Calculations with PET-OMat-S in UPET are carried out at several values of the biaxial strain in the (001) plane until the density of TiSiGe (C2/m) lies within 0.01 g/cm³ of 5.44 g/cm³. The settings open to calculation are restricted to -1.2, 0, +1.2 and +2.4 %.

Starting at +1.2 %, one obtains 5.27 g/cm³.

Given that stretching a crystal usually lowers its density, a value that is too low points towards -1.2 %. The run at that setting gives 5.44 g/cm³.

This falls within the tolerance of the target, so the search ends.